At which pressure does GeAs2Te2S2 (Imm2) attain a lattice parameter b of 5.642 Å, to within 0.008 Å? This was determined from PET-MAD-S 1.6 calculations performed with UPET. Calculations are available only at the following settings: 0, 1, 2, 3 and 4 GPa.

We began at 1 GPa, which yields 5.745 Å.

It is known that pressure usually shortens the lattice parameters. As the value so far was too high, the search moved to 3 GPa, where the result was 5.670 Å.

Drawing a straight line through the two most recent runs gives an estimate of about 3.7 GPa. The nearest setting available is 4 GPa, which yields 5.638 Å.

This agrees with the target of 5.642 Å within the tolerance, and the search ends after three runs.